The question was which biaxial strain in the (0001) plane brings the mean nearest-neighbour distance of ScInN2 (R-3m) to 2.2764 Å, give or take 0.0020 Å. I answered it with r2SCAN runs in the unnamed plane-wave code. We can only run it at -1, 0, +1 and +2 %.

At +1 %, the result was 2.2886 Å. So far the value is too high. Since stretching a crystal usually moves its atoms apart, the next setting should be 0 %. It gives 2.2770 Å. This lies within the tolerance of the target. The search took two runs.